This search varies the biaxial strain in the (001) plane for AlGaCu2Te4 (I-4). The target is a volume per atom of 28.191 Å³, give or take 0.020 Å³. The calculations use PET-OMat-S in UPET 0.3.1. The runs are limited to -0.5, 0, +0.5 and +1 %.

The search begins with a run at 0 %, which gives 28.096 Å³.

The current value is too low. The next setting follows from physics, because stretching a crystal usually gives it more volume. We choose +1 %. It yields 28.319 Å³.

A straight line through the two latest points suggests +0.43 %. Running at +0.5 %, as close as the settings allow, gives 28.204 Å³.

This is within the tolerance of the target, 28.191 Å³. The search ends here, after three runs.